## Biaxial strain in the (0001) plane needed to reach a target density in CsMgCl3 (P6_3/mmc)

Using SevenNet-l3i5 in SevenNet, we determine at which biaxial strain in the (0001) plane the density of CsMgCl3 (P6_3/mmc) comes to 3.124 g/cm³, within 0.010 g/cm³. For this question, results exist at -3.6, -2.4, -1.2 and 0 % only.

The first run, at 0 %, gives 2.918 g/cm³. Because stretching a crystal usually lowers its density, a result that is too low tells us which side to search on. The next run uses -1.2 % and gives 2.983 g/cm³. A linear estimate from the last two results puts the target near -3.8 %. We run the closest available setting, -3.6 %, and obtain 3.118 g/cm³. That result is close enough to the target of 3.124 g/cm³, and no further runs are needed.